### Screening crystals of space group Imm2 that contain phosphorus by formation energy

The aim was to find which of 11 crystals of space group Imm2 that contain phosphorus had a formation energy of −0.48 eV/atom, within 0.02 eV/atom. The formation energy was calculated for one candidate at a time with PBE in Quantum ESPRESSO. The mean atomic mass of each candidate was already known and is listed below.

| candidate | mean atomic mass (u) |
|---|---|
| Al2Ga3AsP4 | 46.2 |
| Ga3SbPN | 62.7 |
| GaIn4As3P2 | 81.6 |
| Al3SbPN | 41.3 |
| In3SbPN | 85.2 |
| In4BAsP4 | 66.9 |
| Nb3AsP2 | 69.3 |
| Al2InAs2P | 58.3 |
| Al2GaP3 | 36.1 |
| Al7Sb4P3 | 54.9 |
| Ga2SbAsP2 | 66.3 |

Earlier data on crystals of space group Imm2 that contain phosphorus linked a higher mean atomic mass with a higher formation energy in most cases. This relation, limited to crystals of space group Imm2 that contain phosphorus, directed the search.

1. The search began with GaIn4As3P2, which gave −0.25 eV/atom.
2. The result lay above the target. The next candidate, In4BAsP4, had a lower mean atomic mass (66.9 u) and gave −0.01 eV/atom.
3. In4BAsP4 did not follow the rule of thumb: its result moved away from the target. Factors besides the mean atomic mass played a part, and further candidates were calculated. Since the value exceeded the target, Al2Ga3AsP4 was chosen for its lower mean atomic mass of 46.2 u. Its result was −0.49 eV/atom.

This crystal met the target, so the search stopped here.